This workflow searches for the biaxial strain in the (0001) plane that brings the band gap of AlN (wurtzite) to 3.93 eV (tolerance 0.04 eV). Each run is a PBE calculation in FLEUR. The geometries used here were obtained from an earlier relaxation with PBEsol. Calculations can be carried out only at 0, +1.2, +2.4 and +3.6 %, so any answer is restricted to these settings.

The first run, at 0 %, gives 4.18 eV. The first run used a setting at the end of the available range, and its result was too high. Only settings on one side therefore remain, and the next to try is +1.2 %, which gives 3.94 eV. The result is close enough to 3.93 eV, and the search stops here after two runs.